At what biaxial strain in the (0001) plane does Ga3InSe4 (P3m1) reach a minimum direct gap of 0.35 eV, to within 0.04 eV? To find out, we run PBE+D3(BJ) calculations in the unnamed plane-wave code at several settings. The settings available for a run are -2, -1, 0, +1 and +2 %, and nothing in between.

The first run, at -1 %, gives 0.78 eV.

We are above the target, but one run does not give us a slope. At -2 %, the next run gives 1.00 eV.

Going by a straight line through the two latest results, the target should be at roughly +1.0 %. So we take +1 %, the nearest available, and obtain 0.35 eV.

The result falls within the tolerance, which completes the search.